The strain along [110] under uniaxial stress at which the transverse strain of Ge (diamond) comes to −0.210 %, within 0.020 %, is sought. Calculations were performed with rev-vdW-DF2 in CP2K 2026.2. No settings other than -1, -0.5, +0.5 and +1 % were considered in the calculations.

The first run, at −0.5 %, gives 0.107 %. The next run used +0.5 %, which gave −0.107 %. This setting was chosen on the side indicated by physics, since a crystal that is stretched in one direction usually shrinks across it and the preceding value was too high. The last two runs, joined by a straight line, place the target at about +0.98 %. At +1 %, the nearest setting available, −0.211 % is obtained. This value lies within the tolerance, so the search was concluded after three runs.